**Which pressure brings MgO (rock salt) to the wanted lattice parameter a**

At which pressure does MgO (rock salt) reach a lattice parameter a of 4.1909 Å, within 0.0020 Å? I worked this out with PET-MAD-S 1.6 calculations in UPET 0.3.1. Runs are possible at 0, 1.5, 3 and 4.5 GPa and at no setting in between.

The first run, at 4.5 GPa, gave 4.1659 Å. With the current value too low, and given that pressure usually shortens the lattice parameters, the sensible next step was 3 GPa. It produced 4.1777 Å. A straight line through the last two runs reaches the target at about 1.3 GPa. The nearest setting available is 1.5 GPa, which gave 4.1900 Å. That was close enough, so the search ended after three runs.